**Tuning the strain normal to the plane of Zr3NbMo2N6 (Cm) by varying the biaxial strain in the (010) plane**

For Zr3NbMo2N6 (Cm), the biaxial strain in the (010) plane was varied to bring the strain normal to the plane to −0.305 %, within 0.070 %. Each run was a PBEsol calculation in VASP. For this question, the available settings were -1, -0.5, +0.5 and +1 %, and each run used one of these values.

I started at +1 %, which gave −0.691 %. At this point the value was too low. From physics, a crystal that is stretched in a plane usually gets thinner across it. Following this, −0.5 % was run next and gave 0.350 %.

A linear estimate based on the last two runs gave about +0.44 %. The run at the nearest available setting, +0.5 %, gave −0.340 %. This result was close enough to the target of −0.305 %, and the search was stopped after three runs.